Using PBEsol in Quantum ESPRESSO, we calculate the volume per atom of 11 crystals that contain aluminium one at a time until one reaches 9.399 Å³, within 0.500 Å³. For every candidate, the mean atomic mass is known in advance and is given in the following table.

\begin{tabular}{lrr}
\hline
candidate & structure & mean atomic mass (u) \\
\hline
LiHf2AlO6 & Pmm2 & 48.69 \\
LiAl2Pd & Heusler & 41.83 \\
TiAlPd2 & Heusler & 71.92 \\
LiAlPF & P6\_3mc & 20.97 \\
Al3GaB2N6 & P3m1 & 21.36 \\
AlGa2SbP2 & Cm & 58.36 \\
Al6CoRu3 & P3m1 & 52.40 \\
YAl2Ga4InN8 & Cm & 40.54 \\
AlH3 & Pnnm & 7.50 \\
Al4As2PN & R3m & 37.84 \\
AlInP2 & Pmc2\_1 & 50.94 \\
\hline
\end{tabular}

Within crystals that contain aluminium, earlier results link a higher mean atomic mass to a larger volume per atom in most cases, which offers a guide for the search.

The first candidate is TiAlPd2, and its volume per atom comes out as 14.751 Å³.

As the value is too high, the next candidate should have a lower mean atomic mass. For AlInP2, with 50.94 u, the calculation gives 22.691 Å³.

For AlInP2, the value moved the wrong way despite its mean atomic mass, which shows that other factors play a part. The search goes on. Since the value is too high, we move to a crystal with a lower mean atomic mass, namely AlH3 at 7.50 u. Its result is 9.569 Å³.

That crystal meets the target within the tolerance, so the search concludes here, having taken three runs.